Our goal is to find, among 9 crystals of two elements, a crystal with a band gap of 2.135 eV, to within 0.200 eV. The band gap is calculated with HSE06@PBE in GPAW, one candidate at a time. We took the structures as relaxed with rev-vdW-DF2 and did not relax them again. The mean atomic mass is known for each crystal on the list:

| candidate | mean atomic mass (u) |
|---|---|
| KI (Cmcm) | 83 |
| ZnO (zinc blende) | 41 |
| GeSe2 (Fdd2) | 77 |
| Y2Se3 (Pnma) | 83 |
| AsF5 (I4/m) | 28 |
| GaN (P6_3/mmc) | 42 |
| LiF (I4/mmm) | 13 |
| InBr (Cmcm) | 97 |
| BN (P-6m2) | 12 |

To choose the next candidate, we lean on earlier results for crystals of two elements, which show that those with a higher mean atomic mass mostly have a smaller band gap. Starting with GaN, the band gap is 2.486 eV. Too high. GeSe2, whose mean atomic mass is 77 u, is higher in mean atomic mass and gives 2.239 eV. So this crystal is the one we wanted, and we are done.